Selecting a crystal by formation energy from among crystals that contain aluminium

This workflow searches 12 crystals that contain aluminium for a formation energy of -0.30 eV/atom, accepting results within 0.05 eV/atom. Each candidate is calculated in turn with PBEsol in VASP.

For reference, the table below lists the volume per atom of every candidate, taken from earlier calculations.

```
candidate           volume per atom (Å³)
Al3Ga2InPN5 (Cm)                    13.0
Al7Co4CuRh2 (Amm2)                  12.1
YScAl2N4 (P-42m)                    13.1
MnAlCdAgO4 (I-4)                    13.4
ScAl2GaO6 (Pm)                      10.4
Al3Ga2Sb5 (Imm2)                    29.0
Cr2AlB2 (Cmmm)                       9.2
Al5Ni2 (C2/m)                       13.8
Al4NiRh2Ir (Pmm2)                   12.9
ScAl2Ga3N6 (P3m1)                   11.5
Al4As3 (R-3m)                       18.6
Al3SbAs2 (Cmc2_1)                   24.9
```

In earlier results for crystals that contain aluminium, crystals whose volume per atom is larger mostly have a formation energy that is higher as well. This trend steers the search.

1. The first candidate is Al3Ga2InPN5, with a calculated formation energy of -0.65 eV/atom.
2. As the value falls short of the target, a crystal with a larger volume per atom is chosen next. This is MnAlCdAgO4, at 13.4 Å³, and the result is -1.53 eV/atom.
3. The result for MnAlCdAgO4 moved away from the target, contrary to the rule of thumb, so the volume per atom does not determine the outcome on its own. The search continues. Since the value is too low, Al3SbAs2 is tried next because of its larger volume per atom of 24.9 Å³. Its result is -0.31 eV/atom.

This is the crystal the search was looking for, so it ends here.